### Required thickness of a film with (110) faces for a target mean nearest-neighbour distance in BeS (zinc blende)

This memo tracks a search on BeS (zinc blende). The thickness of a film with (110) faces is varied until the mean nearest-neighbour distance is 2.0342 Å within 0.0020 Å. All runs use PET-MAD-S 1.6+D3(BJ) in UPET 0.3.1. We can run at 5.2, 10.3, 15.5 and 20.7 Å and at no other setting.

We begin at 15.5 Å and get 2.0699 Å.

That is too high. One run does not show which way to go, so a second run is made at 10.3 Å. It gives 2.0583 Å.

The change helped but fell short. A run further out, at 5.2 Å, gives 2.0350 Å.

That meets the target of 2.0342 Å within the tolerance. No further runs are needed.